**Finding the biaxial strain in the (0001) plane that gives SiC (R3m) a chosen volume per atom**

Which biaxial strain in the (0001) plane gives SiC (R3m) a volume per atom of 10.36 Å³? A deviation of up to 0.03 Å³ is accepted. The volume per atom is calculated with PBE in VASP. The choice of setting is limited to -1.6, -0.8, 0, +0.8 and +1.6 %.

At 0 %, the result is 10.50 Å³. The result is too high, and stretching a crystal usually gives it more volume. So -1.6 % is the next setting. It yields 10.20 Å³. The linear estimate from the last two runs is about -0.75 %. We take -0.8 %, the nearest available, and obtain 10.35 Å³. This is within the tolerance. The search ends.